The question is at which biaxial strain in the (001) plane the mean nearest-neighbour distance of BaCaTi2O6 (Fm-3m) reaches 2.115 Å, within 0.003 Å. Calculations with PBEsol in VASP answer it. Runs are possible only at the following settings: -2.4, -1.2, 0, +1.2 and +2.4 %.

At +1.2 %, the first run gives 2.127 Å. The current value is too high. It is known that stretching a crystal usually moves its atoms apart. The next setting is chosen on that basis. The run uses -1.2 %. It gives 2.105 Å.

A straight line through the last two runs reaches the target at about -0.1 %. The nearest available setting is 0 %. It gives 2.122 Å. Between -1.2 % and 0 % there is no further setting. Their results enclose the target of 2.115 Å. Each result is outside the tolerance. The nearest is 0 %. It gives 2.122 Å. The target would be reached at about -0.5 % on a straight line.